Out of 13 crystals of space group P3m1, which one has a band gap of 0.45 eV (within 0.03 eV)? To find out, we calculated the band gap for the candidates one after the other, using PBEsol in ABINIT. All crystal structures come from an earlier relaxation with PBE+D3(BJ). To guide the search, the table shows the known mean atomic mass of each candidate.

| candidate | mean atomic mass (u) |
|---|---|
| Ga3InS4 | 56.53 |
| W2SeS3 | 90.47 |
| TaIN | 107.29 |
| TaW2MoSe8 | 106.36 |
| Ga3InTe4 | 104.30 |
| Mo2TeSe2S | 84.92 |
| W2Se3S | 106.11 |
| AlGaB2N4 | 21.79 |
| NbPtTe2Se2 | 116.85 |
| NbWTe2Se2 | 114.98 |
| HfSnSe2S2 | 86.54 |
| GaIn3TeSe3 | 97.34 |
| Al4Te2SeS | 59.27 |

Earlier results for crystals of space group P3m1 show that those with a higher mean atomic mass mostly have a smaller band gap. We used this to guide which candidate to try.

The first candidate is Al4Te2SeS, and its band gap comes out as 0.82 eV.

This is higher than we want, so we went to Mo2TeSe2S, whose mean atomic mass of 84.92 u is higher. We get 0.43 eV.

That is close enough, so this is the one.